Which of 15 crystals of space group Cmmm has a Young's modulus of 156.00 GPa, within 10.00 GPa? The Young's modulus is calculated with MACE-MPA-0 in MACE, one candidate at a time. The table lists the volume per atom of the candidates, as obtained in earlier calculations.

| candidate | volume per atom (Å³) |
|---|---|
| NaSrTa2O6 | 13.00 |
| ZrAlInNi2 | 16.23 |
| HfTa3O8 | 10.55 |
| Co2WMo | 13.02 |
| Ni3PdSi8 | 14.27 |
| Cr4AlGaB4 | 9.54 |
| CrCoCl2F2 | 16.45 |
| Zn4Ni3Ag | 13.09 |
| Ta2NbRuO8 | 11.83 |
| V4AlGaB4 | 10.24 |
| Hf2TiNbO8 | 12.19 |
| HgPt3O6 | 12.43 |
| NbFeO4 | 11.54 |
| HfTiCo4Ge4 | 14.36 |
| Mn3Co2NiSi6 | 13.22 |

The choice of candidates follows a trend seen in earlier results for crystals of space group Cmmm, where a larger volume per atom mostly goes with a lower Young's modulus.

First, Ta2NbRuO8 is calculated. Its Young's modulus is 179.91 GPa. The value lies above the target, so HgPt3O6, whose volume per atom is larger at 12.43 Å³, is calculated next. It gives 162.91 GPa. This matches the target within the tolerance, so this crystal is the one sought.